## Selecting from films that contain selenium by work function

Calculations with r2SCAN in the unnamed plane-wave code are used to find which of 12 films that contain selenium has a work function of 5.6 eV. Candidates are taken one by one, and a deviation of up to 0.1 eV is accepted. For each candidate, the mean nearest-neighbour distance is already known from previous calculations. The table lists these values.

\begin{tabular}{lrrr}
\hline
candidate & crystal structure & film & mean nearest-neighbour distance (Å) \\
\hline
Sn2SeS(11-20) & R-3m & 6.3 Å & 2.77 \\
Cu2TeSe(110) & – & 8 Å, Te at the surface & 2.39 \\
Pd3Te4Se2(10-10) & – & 11 Å, Se at the surface & 2.63 \\
NaCrSe2(11-20) & R-3m & 3.7 Å & 2.53 \\
Sc5As4Se(110) & I4/m & 18.1 Å & 2.65 \\
CsSeO4(001) & I4\_1/amd & 10.9 Å & 1.89 \\
HfGeSe(100) & P4/nmm & 14.7 Å & 2.69 \\
FeAsSe(010) & P2\_1/c & 14.5 Å & 2.30 \\
Zr4SeS3(10-10) & – & 12 Å, Se at the surface & 2.58 \\
Ta4InTe4Se4(001) & F-43m & 16.8 Å & 2.61 \\
Cu2SeO(110) & – & 8 Å, O at the surface & 2.03 \\
AgSbSe(010) & Pnma & 8.6 Å & 2.58 \\
\hline
\end{tabular}

Among films that contain selenium, a larger mean nearest-neighbour distance mostly goes with a smaller work function, according to earlier results. The search uses this as a guide. The first calculation, for CsSeO4(001), gives 7.7 eV. Since the value is too high, Cu2TeSe(110) is chosen next for its larger mean nearest-neighbour distance, 2.39 Å. It gives 5.3 eV. Joining the last two results by a straight line suggests a mean nearest-neighbour distance of about 2.33 Å. FeAsSe(010), at 2.30 Å, is the nearest remaining candidate and gives 4.7 eV. This is against the rule of thumb: FeAsSe(010) lies further from the target. Other factors besides the mean nearest-neighbour distance matter. The search continues. Since the value is too low, Cu2SeO(110) is chosen next for its smaller mean nearest-neighbour distance, 2.03 Å. It gives 5.6 eV. This crystal meets the target, which ends the search after four runs.